## Selecting from crystals that contain germanium by minimum direct gap

Using LAK in VASP, we calculate the minimum direct gap of 12 crystals that contain germanium one at a time until one reaches 0.818 eV, within 0.090 eV. For reference, the table lists the volume per atom of each candidate, taken from earlier calculations.

| candidate | structure | volume per atom (Å³) |
|---|---|---|
| HfGeO4 | I4_1/a | 10.56 |
| Si3Ge | P3m1 | 21.22 |
| GeSnO4 | F-43m | 24.86 |
| Si7Ge8Sn | P-4m2 | 23.07 |
| MgGe2TeO6 | Fm-3m | 12.05 |
| HfGeO4 | Cmmm | 11.04 |
| Si5GeSn2 | Cmm2 | 24.51 |
| GeO2 | Pbcn | 9.27 |
| Si7Ge | P-4m2 | 20.79 |
| Zr2SiGeO8 | Imm2 | 10.90 |
| TiGeO3 | cubic perovskite | 11.87 |
| KBaGeO3F | P-6m2 | 21.53 |

For crystals that contain germanium, earlier results indicate that the volume per atom and the minimum direct gap mostly move in opposite directions, with a larger volume per atom going with a smaller minimum direct gap. We let this guide the search.

For the first candidate, GeO2, the calculation gives 2.961 eV.

The value is too high. A larger volume per atom should help, so we take Si7Ge, whose volume per atom is 20.79 Å³, and obtain 1.267 eV.

Drawing a straight line through the last two results, we expect the target near a volume per atom of 23.84 Å³. The closest remaining candidate is Si5GeSn2 (24.51 Å³), which yields 0.670 eV.

On a straight line through the last two points, the target corresponds to a volume per atom of about 23.59 Å³. We therefore take Si7Ge8Sn, whose volume per atom of 23.07 Å³ is the closest left, and obtain 0.844 eV.

This crystal satisfies the target of 0.818 eV, which ends the search.